## Screening crystals that contain europium for a target volume per atom

The task is to find, among 9 crystals that contain europium, one with a volume per atom of 13.4 Å³, within 0.7 Å³. Candidates are calculated one after another with PBE in VASP.

We already have the mean atomic mass for each crystal, as follows.

```json
[
  {"candidate": "EuBe4 (Pm-3m)", "mean atomic mass (u)": 37.60},
  {"candidate": "EuBe3 (Cu3Au type)", "mean atomic mass (u)": 44.75},
  {"candidate": "CsEu (WC type)", "mean atomic mass (u)": 142.44},
  {"candidate": "EuAlIr (P-6m2)", "mean atomic mass (u)": 123.72},
  {"candidate": "EuBi (CsCl type)", "mean atomic mass (u)": 180.47},
  {"candidate": "EuMn (CsCl type)", "mean atomic mass (u)": 103.45},
  {"candidate": "EuMoN2 (P6/mmm)", "mean atomic mass (u)": 68.98},
  {"candidate": "EuSiF (P4/mmm)", "mean atomic mass (u)": 66.35},
  {"candidate": "EuS (zinc blende)", "mean atomic mass (u)": 92.01}
]
```

The choice is guided by earlier results for crystals that contain europium, in which a higher mean atomic mass mostly goes with a larger volume per atom.

1. We start with EuMoN2, which gives 19.5 Å³.
2. Because the last result is too high, the next choice is EuBe4, a crystal with a lower mean atomic mass (37.60 u). It gives 13.7 Å³.

The result is within the tolerance, so this is the crystal we were looking for.